# Tuning the lattice parameter c of ScRuP (P-62m) by share of Sc replaced by Zr

For ScRuP (P-62m), the share of Sc replaced by Zr is sought at which the lattice parameter c equals 3.8085 Å to within 0.0090 Å. The runs are done with PBE in VASP. Runs are available only at 0, 33.3, 66.7 and 100 %.

The search starts at 33.3 %, which gives 3.6887 Å. With the result too low and only one run so far, a second is made at 66.7 %: 3.7519 Å. A linear estimate points to roughly 97 %, so the next run is at the nearest setting, 100 %. It gives 3.8146 Å. This lies within the tolerance of the target, so the search ends.